Here is how I searched 11 films with (111) faces for a surface energy of 2.004 J/m², to within 0.070 J/m². Each candidate was calculated separately with PBEsol in the unnamed code. The table below lists the mean nearest-neighbour distance of each candidate, which I took from earlier calculations.

```
candidate   crystal structure    film  mean nearest-neighbour distance (Å)
TiPt3(111)         Cu3Au type   9.0 Å                               2.6251
Fe3Pt(111)         Cu3Au type   4.2 Å                               2.5606
In(111)                   bcc   4.3 Å                               3.2272
CeAl3(111)         Cu3Au type   5.0 Å                               2.8500
Ag2O(111)               Pn-3m  13.6 Å                               2.0398
Sn(111)                   fcc  13.9 Å                               3.2264
Ti3Ag(111)         Cu3Au type   7.0 Å                               2.8165
V(111)                    bcc  12.0 Å                               2.4176
NiSi2(111)           fluorite  18.7 Å                               2.3169
AuSn2(111)           fluorite  11.6 Å                               2.8600
Th3Na(111)         Cu3Au type  14.3 Å                               3.3852
```

I chose with one rule in mind: for films with (111) faces, earlier results show the mean nearest-neighbour distance and the surface energy mostly move in opposite directions, so a larger mean nearest-neighbour distance points to a lower surface energy.

1. I began with In(111) and found a surface energy of 0.565 J/m².
2. That was too low. I tried Fe3Pt(111) next, with a mean nearest-neighbour distance of 2.5606 Å, which is smaller, and found 2.267 J/m².
3. From a linear estimate based on the last two results, the target should be near a mean nearest-neighbour distance of 2.6636 Å. The closest remaining candidate is TiPt3(111), at 2.6251 Å, which gave 2.019 J/m².

So this is the crystal I was looking for, and I stopped after three runs.